At which strain along [001] under uniaxial stress does the uniaxial stress of ZrAl (P4/mmm) reach 1.2 GPa, within 0.1 GPa? This is answered here by calculations with revTPSS in VASP. For reference, the available settings are -1.6, -0.8, +0.8 and +1.6 %, and no others.

The first run, at -0.8 %, gives -0.9 GPa. A value that is too low calls for a change of setting, and more stretching needs more tensile stress. The next choice is +1.6 %, with a result of 1.6 GPa. Between -0.8 % and +1.6 % the value passes the target, so +0.8 % is tried next and gives 0.9 GPa. Between +0.8 % and +1.6 %, two adjacent settings, the result passes the target of 1.2 GPa without landing within the tolerance. The nearer one is +0.8 %, which gives 0.9 GPa. A linear estimate places the target at about +1.14 %.